The volume per atom of C (diamond) as a function of biaxial strain in the (001) plane

For C (diamond), the biaxial strain in the (001) plane is sought at which the volume per atom equals 5.77 Å³ to within 0.02 Å³. The calculations employ PBE+D3(BJ) and were run in CP2K. The available settings are limited to -2.4, -1.2, 0, +1.2 and +2.4 %, and calculations at intermediate values are not possible.

The initial run was made at 0 % and produced 5.65 Å³.

It is established that stretching a crystal usually gives it more volume. Given that the value so far is too low, the next setting to examine is +2.4 %, and its result is 5.89 Å³.

On a straight-line estimate through the last two results, the target lies at about +1.2 %. The next run was therefore made at +1.2 %, the nearest possible setting, and gave 5.77 Å³.

The result is within the tolerance, so no further runs are required.

A summary of every run described above follows, listed in the order in which the runs were completed.

| strain (%) | volume per atom (Å³) |
|---|---|
| 0 | 5.65 |
| 2.4 | 5.89 |
| 1.2 | 5.77 |